Among 12 crystals of space group Cm, which one has a band gap of 0.60 eV to within 0.09 eV? I find out by calculating candidates one by one with PBE, in GPAW. From earlier calculations, the candidates have the formation energies shown here.

| candidate | formation energy (eV/atom) |
|---|---|
| Zr2Si2SO7 | -2.710 |
| MnZnPI | -0.152 |
| Mg3ZnCd2Se3S3 | -0.988 |
| Ta2NbMoC4 | -0.478 |
| BiSb7Te3Se3 | -0.126 |
| Lu4S5O | -2.179 |
| Zn4Be2Cd3Hg3S12 | -0.591 |
| BaSrTi2O6 | -3.093 |
| HfNbVO6 | -2.727 |
| MgZn2GeO4 | -1.562 |
| MgCd2HgTe4 | -0.495 |
| Sb5As3 | 0.038 |

I choose candidates with the help of earlier results for crystals of space group Cm: in these, the formation energy and the band gap mostly move in opposite directions, so a higher formation energy points to a smaller band gap.

1. For Ta2NbMoC4, the first candidate, the result is 0.00 eV.
2. That is too low, so I turn to a crystal with a lower formation energy: Mg3ZnCd2Se3S3, whose formation energy is -0.988 eV/atom. It gives 1.65 eV.
3. A straight line through the last two results puts the target at a formation energy of about -0.663 eV/atom. Of the candidates left, Zn4Be2Cd3Hg3S12 comes nearest with -0.591 eV/atom, and it gives 0.79 eV.
4. A linear estimate from the last two results places the target near a formation energy of -0.503 eV/atom. The closest remaining candidate is MgCd2HgTe4 (-0.495 eV/atom). It gives 0.62 eV.

So this is the crystal the search was meant to find.